We wish to determine the thickness of a film with (110) faces that brings the mean nearest-neighbour distance of Si2GeC (I-42d) to 1.9239 Å, to within 0.0040 Å. The calculations are made in GPAW with r2SCAN. The available settings are limited to 3.5, 5.3, 7 and 8.8 Å, and the answer must be sought among these.

A first calculation is made at 8.8 Å. The result is 1.9975 Å. Since the first run sat at the edge of the available settings and its value was too high, the remaining settings all lie on one side. Of these, 5.3 Å is tried next and gives 1.9753 Å.

We moved the right way, but not far enough. The next run is therefore at 3.5 Å, further on, and gives 1.9246 Å. The result meets the target of 1.9239 Å within the tolerance, and no further runs are needed.